Target: in-plane stress of TaW4 (C2/m) equal to -9.9 GPa (tolerance 1.0 GPa). Varied: biaxial strain in the (001) plane. Method: PBEsol, GPAW. No runs are provided outside the set -2.4, -1.2, +1.2 and +2.4 %.

The first run, at +2.4 %, gives 11.2 GPa. The current value is too high. Since more stretching needs more tensile stress, the next setting is +1.2 %, which gives 5.8 GPa. A straight line through the last two runs reaches the target at about -2.3 %. The nearest available setting is -2.4 %, which gives -12.9 GPa. Since the target is bracketed by -2.4 % and +1.2 %, -1.2 % is tried next. It gives -6.4 GPa. The search ends without a match. The target -9.9 GPa lies between the results for the adjacent settings -2.4 % and -1.2 %, and both are outside the tolerance. -2.4 % comes closest (-12.9 GPa). A straight line between the two results gives about -1.8 %.